Which strain along [0001] under uniaxial stress gives the target transverse strain for Si3Sn (R3m)

To find out which strain along [0001] under uniaxial stress brought the transverse strain of Si3Sn (R3m) to -0.454 % (within 0.060 %), I did a series of calculations in the unnamed code with PBEsol. I was limited to runs at -3, -1.5, +1.5 and +3 %, so no intermediate settings were tried.

My first run was at +3 %. It gave -0.623 %.

With the result too low, I used the fact that a crystal that is stretched in one direction usually shrinks across it to pick the side of the next step. +1.5 % gave -0.303 %. In the end there was no suitable setting. The target of -0.454 % fell between the results of +1.5 % and +3 %, adjacent settings whose values both lay outside the tolerance. The nearer one was +1.5 %, with -0.303 %, and a linear estimate placed the target near +2.2 %.